The aim is the biaxial strain in the (001) plane at which GaAs (zinc blende) has a mean nearest-neighbour distance of 2.493 Å, to within 0.002 Å. Calculations use rev-vdW-DF2 in VASP. Only the settings -2, -1, 0, +1 and +2 % are available for calculation, and no values in between can be run.

The first run, at 0 %, gives 2.475 Å.

It is known that stretching a crystal usually moves its atoms apart. Because the current value is too low, the next run used +1 % and obtained 2.484 Å.

A straight line through the last two runs reaches the target at about +2.0 %. The nearest available setting, +2 %, gives 2.494 Å.

That result is within the tolerance, and the search stops after three runs.